Using r2SCAN in VASP, the transverse strain of Ti2Al3PtRu4 (R3m) is calculated at several values of the strain along [0001] under uniaxial stress until it comes to -0.8 %, within 0.1 %. The available settings are -3, -1.5, +1.5 and +3 %. Runs at other values are not possible.

Starting at -1.5 %, the value comes out as 0.4 %. Current value: too high. Because a crystal that is stretched in one direction usually shrinks across it, the search moves toward +3 %. Result: -0.8 %. Since this lies within the tolerance, the setting is accepted and the search ends.